The aim is to find, among 12 crystals that contain yttrium, a crystal whose degree of spin polarisation near the Fermi level is 20.6 % to within 3.0 %. Candidates are calculated one after another using PBE in VASP 6.6.1. All calculations start from geometries previously relaxed with PBEsol.

For all candidates, the mean atomic mass is available in advance, as follows.

| candidate | mean atomic mass (u) |
|---|---|
| YIn2Ru3 (P6/mmm) | 103.6 |
| Y2CrCoO6 (P-6m2) | 38.5 |
| YRu3Sn2 (P6/mmm) | 104.9 |
| BaY2MnO5 (Immm) | 50.0 |
| Y2Ti2S3O3 (P-4m2) | 41.8 |
| Y2MnCoO6 (P-6m2) | 38.8 |
| YCrGe2 (Cmcm) | 71.5 |
| Y2CoNiO6 (P-6m2) | 39.1 |
| YRu3Pb2 (P6/mmm) | 134.4 |
| KYCrO3 (Imm2) | 38.0 |
| Y2AlCoO6 (P-6m2) | 36.0 |
| YVO3 (Imma) | 37.6 |

Among crystals that contain yttrium, a higher mean atomic mass has in earlier results mostly gone together with a lower degree of spin polarisation near the Fermi level. The search makes use of this tendency.

1. The first result, for Y2AlCoO6, is 84.3 %.
2. Since the value exceeds the target, the next candidate has a higher mean atomic mass. This is YIn2Ru3 (103.6 u), which yields 21.6 %.

This crystal therefore meets the requirement, and the search concludes after two runs.